The search concerned TiO2 (I4_1/amd): at which pressure would its maximum zone-centre phonon frequency without LO shift be 623.2 cm⁻¹, within 2.0 cm⁻¹? It was carried out with PBEsol in Quantum ESPRESSO. Calculations could be performed at 0, 2, 4 and 6 GPa, and at these settings alone.

The value obtained in the first run, at 0 GPa, was 619.6 cm⁻¹.

A value that was too low came from the first run, which had used the outermost setting. This left settings on a single side, and the run with 2 GPa that came next gave 627.2 cm⁻¹. The search ended without success. Between the neighbouring settings 0 GPa and 2 GPa the result crossed the target of 623.2 cm⁻¹, but both values lay outside the tolerance. The nearer of the two was 0 GPa, at 619.6 cm⁻¹, and a straight line between them gave about 0.9 GPa for the target.